We want the biaxial strain in the (0001) plane at which the volume per atom of InCuI4 (R-3m) reaches 32.11 Å³, within 0.10 Å³, and we find it with PBE+D3(BJ) calculations in the unnamed code. The settings we can actually compute are -3, -1.5, 0, +1.5 and +3 %, and that is the full list.

At 0 %, our first calculation gives 31.56 Å³. Right now we are too low. Here the physics helps: stretching a crystal usually gives it more volume. That points us to +1.5 %, which gives 32.06 Å³. We are within the tolerance now, so we can stop. In total it takes two runs.